To find which of 12 films that contain tellurium reaches an electron affinity of 4.60 eV (within 0.03 eV), I calculated candidates one after the other using LDA in CP2K 2026.2. Before these calculations, I relaxed the structures with PBEsol.

I have listed the band gap for every candidate below, as known from earlier calculations.

```
candidate	crystal structure	film	band gap (eV)
KAlTe2(101)	I4/mcm	5.3 Å	2.12
ZrInAgTe3(010)	P2_1/m	4.1 Å	0.96
CdTe(11-20)	wurtzite	9.2 Å	1.70
Zn5Te3S2(11-20)	R3m	6.1 Å	1.72
Pb5Te2S3(11-20)	R-3m	8.6 Å	1.00
InTlTe2(101)	I4/mcm	8.1 Å	0.75
Te8Se(100)	C2	7.4 Å	0.78
Ge5Te2Se2S(010)	Cm	8.0 Å	0.71
GaIn3Te4(100)	I-42m	4.1 Å	0.39
Ge3TeSeS(010)	Cm	4.0 Å	0.99
Ge5Te4S(010)	Cm	8.2 Å	0.65
Sn2TeSe(11-20)	R-3m	4.3 Å	1.01
```

Earlier results for films that contain tellurium show that those with a larger band gap mostly have a smaller electron affinity, so I used that to guide the choice.

First up was CdTe(11-20), with a result of 3.85 eV. To bring the value up, I chose ZrInAgTe3(010), with a smaller band gap of 0.96 eV, and it gave 4.59 eV. That puts it within the tolerance, so I stopped the search with this crystal.